# Finding a target elastic constant C44 among crystals that contain nitrogen

The search covers 14 crystals that contain nitrogen and looks for an elastic constant C44 of 140.8 GPa ± 6.0 GPa. Each candidate gets its own PET-OMAD-S calculation in UPET 0.3.1.

Each candidate already has a calculated formation energy. The values are these:

```
candidate	structure	formation energy (eV/atom)
Sc2GaIn2N5	R-3m	-0.773
ZrHf3N4	P-6m2	-1.917
YSc2Al3N6	P3m1	-1.562
Zr5C2N3	R-3m	-1.610
InB2N3	P3m1	-0.227
CuAsN2	I-42d	0.400
Hf2CN	P4/mmm	-1.551
SrHfC3N6	R3	-0.711
GaIn2N3	I-4m2	-0.168
ScAl2InN4	P3m1	-1.097
Al3InAs2N2	P-4m2	-0.541
ZrHfNbN3	P3m1	-1.700
TaV5N6	P-62m	-1.289
Ta2NbCN2	P3m1	-1.033
```

In crystals that contain nitrogen, a higher formation energy usually comes with a lower elastic constant C44, according to earlier results. The search relies on this.

The first calculation treats ScAl2InN4 and yields 52.6 GPa. Since the value is too low, we choose ZrHf3N4, whose formation energy is lower at -1.917 eV/atom. Its result is 139.4 GPa. This crystal meets the target of 140.8 GPa. The search ends after two runs.